Finding a crystal with a given mean nearest-neighbour distance among crystals of space group I-4m2 that contain arsenic

Which of 8 crystals of space group I-4m2 that contain arsenic has a mean nearest-neighbour distance of 2.60 Å, within 0.02 Å? To find out, we calculate the mean nearest-neighbour distance with PET-OMat-S in UPET 0.3.1 for one candidate after another.

The mean atomic mass of each candidate is already known and is listed below.

| candidate | mean atomic mass (u) |
|---|---|
| Ga3Sb2As | 87.94 |
| Al2Ga2B3As7 | 53.59 |
| Al3Sb2As | 66.56 |
| Al2InSb2As | 81.20 |
| In3Sb2As | 110.48 |
| Al2GaAsN2 | 37.77 |
| GaIn2SbAs2 | 95.16 |
| Ga3AsP2 | 57.67 |

Among crystals of space group I-4m2 that contain arsenic, a higher mean atomic mass has mostly gone with a larger mean nearest-neighbour distance in earlier results. We use this to pick the next candidate. For the first candidate, In3Sb2As, the mean nearest-neighbour distance comes out as 2.79 Å. The value is too high, which points to a lower mean atomic mass. The next choice, GaIn2SbAs2 at 95.16 u, yields 2.65 Å. The last two results, joined by a straight line, suggest a mean atomic mass of about 89.69 u. Among those left, Ga3Sb2As (87.94 u) is closest. The result is 2.61 Å. This crystal is the one the search was for. It took three runs to find it.